Selecting from crystals of space group P3m1 that contain nitrogen by elastic constant C11

Of 10 crystals of space group P3m1 that contain nitrogen, which reaches an elastic constant C11 of 464 GPa (tolerance 10 GPa)? Each candidate is calculated in turn with PET-OMAD-S in UPET.

Formation energy of each candidate, from earlier calculations:

\begin{tabular}{lr}
\hline
candidate & formation energy (eV/atom) \\
\hline
ScIn2N3 & -0.5801 \\
Zr2HfCN2 & -1.6808 \\
ZrHf2CN2 & -1.6864 \\
Zr3Hf2TiN6 & -1.9488 \\
ScAl2InN4 & -1.0971 \\
Hf2NbC2N & -1.1906 \\
TaW2MoN4 & -0.3920 \\
TlAu3IN & 0.4207 \\
Al3P2N & -0.5853 \\
Ga3AsPN & -0.1881 \\
\hline
\end{tabular}

Earlier results for crystals of space group P3m1 that contain nitrogen show that a higher formation energy mostly goes with a lower elastic constant C11. This guides the choice of the next candidate.

Run 1: TaW2MoN4. Result 298 GPa. A lower formation energy should raise the result. Candidate Hf2NbC2N (-1.1906 eV/atom) gives 465 GPa. The target was 464 GPa, and this crystal meets it. Search stopped after two runs.